# Finding the strain along [110] under uniaxial stress that gives Ta2NbCo9 (P4/mmm) a wanted density

Question: what strain along [110] under uniaxial stress gives Ta2NbCo9 (P4/mmm) a density of 11.390 g/cm³, within 0.009 g/cm³? Runs at several settings with PBE in GPAW answer it. The calculations are limited to -1.5, -0.75, 0, +0.75 and +1.5 %, and no other settings are possible.

A first calculation at 0 % gives 11.325 g/cm³. Current value: too low. Because stretching a crystal usually lowers its density, the search moves toward -1.5 %. Result: 11.411 g/cm³. The runs at -1.5 % and 0 % lie on either side of the target. We choose -0.75 % between them and obtain 11.368 g/cm³. Since -1.5 % and -0.75 % are adjacent settings and the target 11.390 g/cm³ lies between their results, the search cannot go further. Neither result is within the tolerance. The closer is -1.5 %, giving 11.411 g/cm³. A linear estimate between the two places the target at roughly -1.13 %.